## Protocol: finding a chosen effective hole mass within a set of crystals of space group Pm

This experiment searches 12 crystals of space group Pm for an effective hole mass of 0.53 mₑ, allowing 0.10 mₑ either way. Each candidate is calculated separately with PBE, using VASP.

For each candidate, the table lists the band gap obtained in earlier calculations.

| candidate | band gap (eV) |
|---|---|
| ZrHf2Pb3O9 | 2.65 |
| GaAl3As4 | 1.05 |
| AlGa5As3P3 | 0.95 |
| Mg5ZnSe5S | 2.18 |
| Al4Ga2Sb3As2P | 0.44 |
| ScBiSb2Te3Se3 | 0.83 |
| YAl3O6 | 3.49 |
| Al12SbAs9P2 | 1.28 |
| Al3InO6 | 1.60 |
| Al12Sb2As9P | 1.20 |
| MgZnCd8Se10 | 0.64 |
| Mg3Zn5Te8 | 1.42 |

For crystals of space group Pm, earlier results suggest that the band gap and the effective hole mass mostly rise together. Candidates with a larger band gap are therefore expected to have a larger effective hole mass.

1. MgZnCd8Se10 is calculated first, and its effective hole mass is 0.20 mₑ.
2. The result lies below the target, which points to a larger band gap. The next candidate is AlGa5As3P3, with 0.95 eV, and it gives 0.16 mₑ.
3. With AlGa5As3P3 the value moved away from the target, contrary to the rule of thumb. The band gap evidently does not decide everything, and the search goes on. Because the last result falls short of the target, Al12SbAs9P2 is taken next for its larger band gap of 1.28 eV. Its result is 0.26 mₑ.
4. The straight line through the two latest results reaches the target at a band gap near 2.17 eV, so Mg5ZnSe5S, at 2.18 eV the nearest remaining choice, is calculated next. It gives 0.50 mₑ.

This value satisfies the tolerance, and the search among the crystals stops with this one.